Finding a crystal with a given formation energy among crystals of space group Imm2 that contain oxygen

Among 11 crystals of space group Imm2 that contain oxygen, we look for one with a formation energy of -2.45 eV/atom, within 0.07 eV/atom. The formation energy is calculated for one candidate at a time with PBE in SIESTA. For each of the candidates, the volume per atom is known from previous calculations:

```
candidate   volume per atom (Å³)
ScPb2BiO6                  15.40
TiTa2NbO8                  11.74
ZrTi2NbO8                  11.66
Sr2ScBiO6                  14.73
Sr2Ca2Sb2O                 28.78
ZrHfTi2O8                  11.80
TiTa2VO8                   11.37
Zr3SiO4                    13.04
Zn3Cd2O5                   13.99
BaSrHf2O6                  14.50
TiTa2MoO8                  11.67
```

In earlier results for crystals of space group Imm2 that contain oxygen, the volume per atom and the formation energy have mostly risen together, so that a larger volume per atom meant a higher formation energy. The search follows this trend.

1. We start with TiTa2VO8. Its formation energy is -2.89 eV/atom.
2. Since the value falls short, the search moves to BaSrHf2O6, whose volume per atom of 14.50 Å³ is larger. It gives -3.44 eV/atom.
3. With BaSrHf2O6, the value went the wrong way despite the rule of thumb. Clearly the volume per atom is not the only factor, and the search continues. To bring the value up toward the target, we take ScPb2BiO6, with a larger volume per atom of 15.40 Å³. Its result is -1.59 eV/atom.
4. To bring the value down toward the target, we take Sr2ScBiO6, with a smaller volume per atom of 14.73 Å³. Its result is -2.42 eV/atom.

That result lies within the tolerance, which makes this crystal the one being sought. The search ends after four runs.